## Setting the biaxial strain in the (100) plane for a target in-plane stress in Ti2Si3Ge (C2)

Calculations with PET-OMat-S in UPET are used to find the biaxial strain in the (100) plane at which the in-plane stress of Ti2Si3Ge (C2) comes to 4.40 GPa, within 0.50 GPa. The available runs cover -2, -1, +1 and +2 % and nothing in between.

Starting from +2 %, the calculation gives 5.40 GPa. It is known that more stretching needs more tensile stress. With the current value too high, the search moves to +1 % and obtains 2.81 GPa. No setting reaches the target of 4.40 GPa. It lies between the results for the neighbouring settings +1 % and +2 %, but neither is within the tolerance. The closer of the two is +2 %, with 5.40 GPa, and a straight line between the two results meets the target at about +1.6 %.